Here is how I found the biaxial strain in the (0001) plane at which InCuO2 (R-3m) has a minimum optical phonon frequency of 122.45 cm⁻¹, to within 0.40 cm⁻¹. All runs were done with PET-OMat-S in UPET. The settings open to us are -3, -2, -1 and 0 %, and no other values can be run.

My starting point was 0 %, and the result there was 125.90 cm⁻¹. Because the run at the end of the range already gave too high a value, the remaining candidates all lay on one side of it. Of those, −2 % was next, and it gave 119.69 cm⁻¹. A straight line through the last two runs reaches the target at about −1.1 %, and the nearest setting available is −1 %, which gave 122.22 cm⁻¹. Since this lies within the tolerance, the search was complete after three runs.